The question here is at which pressure the band gap of AlAgSe2 (I-42d) reaches 1.142 eV, within 0.020 eV. I answered it with PBE calculations in VASP 6.6.1. I should say that runs are possible at 0, 1.5, 3 and 6 GPa and at nothing in between.

The first run, at 0 GPa, gave 1.106 eV.

The first run was at one end of the available settings, and its result came out too low. That leaves only the settings on one side, so the next run used 3 GPa, which gives 1.255 eV.

Between 0 GPa and 3 GPa the result passes the target, so 1.5 GPa was next. It came out at 1.183 eV.

The two neighbouring settings 0 GPa and 1.5 GPa give results on either side of 1.142 eV, and neither is within the tolerance. The better of them is 0 GPa, with 1.106 eV. A straight line between the two results meets the target at about 0.7 GPa, which falls between the available settings.